Task: among 9 films that contain sulfur, identify one whose ionisation energy is 5.92 eV to within 0.05 eV. The ionisation energy is obtained with LDA calculations in GPAW, one crystal at a time. Structural relaxation had been carried out beforehand with HSE06. For reference, earlier calculations provide the band gap of every candidate:

| candidate | crystal structure | film | band gap (eV) |
|---|---|---|---|
| BeAg2SnS4(100) | I-4 | 14.1 Å | 1.299 |
| AgSbS(100) | Pnma | 6.2 Å | 0.403 |
| CdHgS2(100) | Pna2_1 | 3.6 Å | 1.445 |
| Cu2SiS3(110) | Cmc2_1 | 16.3 Å | 1.448 |
| Ba2SrS3(100) | Immm | 11.0 Å | 1.578 |
| MgS(11-20) | wurtzite | 14.1 Å | 3.179 |
| Sc2TeS2(010) | Immm | 12.6 Å | 1.026 |
| Bi2SO2(001) | Pnnm | 9.5 Å | 0.323 |
| ZnAlPS(11-20) | R3m | 17.2 Å | 1.852 |

In earlier results for films that contain sulfur, the band gap and ionisation energy mostly rise together, a larger band gap going with a higher ionisation energy. This shapes the choice.

1. The first candidate is Bi2SO2(001). Its ionisation energy comes out at 4.73 eV.
2. The result is too low, so a crystal with a larger band gap comes next: Ba2SrS3(100), with a band gap of 1.578 eV. It gives 4.01 eV.
3. The result for Ba2SrS3(100) moved away from the target, against the rule of thumb, so the band gap is not all that counts. The search continues. Since the value falls short of the target, we choose a larger band gap: MgS(11-20) (3.179 eV), which gives 6.72 eV.
4. Above target, so the next candidate has a smaller band gap. This is ZnAlPS(11-20), at 1.852 eV, giving 5.95 eV.

We have found the crystal matching 5.92 eV, after four runs.